Locating a target minimum optical phonon frequency among crystals of space group Pnma

Among 14 crystals of space group Pnma, one with a minimum optical phonon frequency of 21 cm⁻¹, within 1 cm⁻¹, is sought. The minimum optical phonon frequency is calculated for one candidate after another with PBE+D3(BJ) in VASP.

The table below lists the mean nearest-neighbour distance of the candidates as known from earlier calculations.

| candidate | mean nearest-neighbour distance (Å) |
|---|---|
| HgO | 2.066 |
| BaCl2 | 3.121 |
| Sb2Se3 | 2.692 |
| BiSBr | 2.769 |
| BaI2 | 3.490 |
| BiSCl | 2.730 |
| Sb2Te3 | 2.911 |
| AlHO2 | 1.373 |
| SbOF | 2.016 |
| BiSI | 2.821 |
| SbSeBr | 2.763 |
| AsPO4 | 1.594 |
| Sb2S3 | 2.545 |
| SbBrO | 2.338 |

Among crystals of space group Pnma, a lower minimum optical phonon frequency is mostly seen where the mean nearest-neighbour distance is larger, according to earlier results. This guides the selection.

1. For AsPO4, taken first, the minimum optical phonon frequency is found to be 39 cm⁻¹.
2. The value lies above the target. The next candidate, HgO, has a larger mean nearest-neighbour distance (2.066 Å) and yields 35 cm⁻¹.
3. Since the target has been exceeded, SbBrO is chosen for its larger mean nearest-neighbour distance of 2.338 Å, and it gives 39 cm⁻¹.
4. Against the rule of thumb, the result for SbBrO lies further from the target, so other factors besides the mean nearest-neighbour distance must play a role. The search continues. As the value is too high, Sb2S3 is calculated next, its mean nearest-neighbour distance being larger at 2.545 Å. The result is 26 cm⁻¹.
5. A straight line through the last two results places the target at a mean nearest-neighbour distance of about 2.625 Å. Of the remaining candidates, Sb2Se3 comes nearest (2.692 Å) and gives 20 cm⁻¹.

The target value of 21 cm⁻¹ is reached with this crystal, after five runs in total.